The question is which of 12 crystals of the NiAs type has a density of 8.91 g/cm³, within 0.40 g/cm³. I calculated the density for one candidate at a time, with r2SCAN in the unnamed plane-wave code.

Below is the mean atomic mass of each candidate, known before the search.

```
candidate  mean atomic mass (u)
PtSn                     156.90
TaN                       97.48
AlP                       28.98
TiN                       30.94
InAu                     155.89
PtAs                     135.00
NbN                       53.46
PdTe                     117.01
NiSn                      88.70
ZnSe                      72.18
InSn                     116.76
MgS                       28.18
```

For crystals of the NiAs type, earlier results link the two properties. Those with a higher mean atomic mass mostly have a higher density. I picked candidates on that basis.

InSn came first. Its density is 6.69 g/cm³. This falls short. PtAs has a higher mean atomic mass, 135.00 u, so I tried it next. It gives 12.60 g/cm³. A straight line through the last two results puts the target at a mean atomic mass of about 123.61 u. PdTe comes nearest among those left, at 117.01 u. It gives 8.94 g/cm³. So this is the crystal that meets 8.91 g/cm³.